Finding the biaxial strain in the (0001) plane that gives Ga2SeS (P6_3mc) its wanted density

This search asks at which biaxial strain in the (0001) plane Ga2SeS (P6_3mc) reaches a density of 4.304 g/cm³, within 0.007 g/cm³. MACE 0.3.16 with MACE-MPA-0+D3(BJ) supplies the values. The available runs use -0.75, 0, +0.75 and +1.5 %, and nothing lies in between.

At 0 %, the first calculation yields 4.401 g/cm³. The current result is too high. Since stretching a crystal usually lowers its density, the next run moves to +0.75 %, which gives 4.355 g/cm³. A straight line through the last two runs reaches the target at about +1.58 %. The nearest available setting is +1.5 %, and it gives 4.308 g/cm³. With this value inside the tolerance, no further run is needed.